# InAu2 (Amm2): adjusting biaxial strain in the (001) plane to reach a target mean nearest-neighbour distance

We look for the biaxial strain in the (001) plane that brings the mean nearest-neighbour distance of InAu2 (Amm2) to 2.8982 Å, within 0.0030 Å, calculating each setting with PBE in VASP. The settings available for the runs are -3, -1.5, 0, +1.5 and +3 %, and no others.

We start at -3 % and get 2.8417 Å. Because stretching a crystal usually moves its atoms apart and the current value is too low, the next setting to try is -1.5 %. This yields 2.8559 Å. A straight line through the last two runs reaches the target at about +3.0 %. The nearest available setting is +3 %, which gives 2.8995 Å. The value lies within the tolerance of the target, so no further runs are needed.